The question is which of these 16 crystals that contain antimony has a maximum zone-centre phonon frequency without LO shift of 185 cm⁻¹, within 10 cm⁻¹. The maximum zone-centre phonon frequency without LO shift is calculated with LDA in SIESTA, one candidate at a time.

The following list gives the mean atomic mass of each candidate, known in advance.

```
candidate              mean atomic mass (u)
Ga2SbAs (P-4m2)                          84
BiSbTe2Se (R3m)                         133
GaAlSb2 (R-3m)                           85
Mn2FeSb (F-43m)                          72
Al2GaSb3 (Imm2)                          81
Sb2Te2Se (R-3m)                         116
TiIrSb (half-Heusler)                   121
Hf4CoIr3Sb4 (P-43m)                     153
SnSb (rock salt)                        120
Sn2SbI (P-6m2)                          122
Mg3Sb2 (P-3m1)                           63
PtSb2 (Pa-3)                            146
LiSbS2 (Pmmm)                            48
ScSb (rock salt)                         83
Li3Sb (P4/mmm)                           36
PtSb2 (P-3m1)                           146
```

For crystals that contain antimony, earlier results link a higher mean atomic mass to a lower maximum zone-centre phonon frequency without LO shift in most cases. This is used to pick the next candidate.

For Sn2SbI, the first candidate, the result is 146 cm⁻¹. To bring the value up, the next candidate has a lower mean atomic mass: SnSb (120 u). The result is 87 cm⁻¹. SnSb broke the rule of thumb and moved the result away from the target, so more than the mean atomic mass is involved. The search continues. Since the value falls short, a candidate with a lower mean atomic mass comes next. That is ScSb (83 u), which gives 225 cm⁻¹. From the last two results, the linear estimate is a mean atomic mass of about 94 u. Among those left, GaAlSb2 is nearest with 85 u. It gives 208 cm⁻¹. Too high. The next candidate is Sb2Te2Se, whose mean atomic mass is higher at 116 u, and it gives 184 cm⁻¹. That is within the tolerance, so this crystal is the one being looked for.